**Search over strain along [0001] under uniaxial stress for a target effective hole mass of Ge3N4 (P31c)**

Which strain along [0001] under uniaxial stress gives Ge3N4 (P31c) an effective hole mass of 1.412 mₑ, to within 0.010 mₑ? This is determined by calculations with LDA in CP2K. The crystal structures had been relaxed beforehand with PBEsol. No settings other than 0, +1.2, +2.4 and +3.6 % can be run.

At 0 %, the result is 1.389 mₑ.

The value from the first run, taken at a range limit, is under the target. The search continues on the one open side with +2.4 %, which gives 1.490 mₑ.

Next is +1.2 %, between 0 % and +2.4 %, whose results enclose the target. It gives 1.437 mₑ.

Between the neighbouring settings 0 % and +1.2 % the result passes through 1.412 mₑ, yet neither is within tolerance. The nearer of the two is 0 %, giving 1.389 mₑ. The linear estimate for the target is about +0.6 %.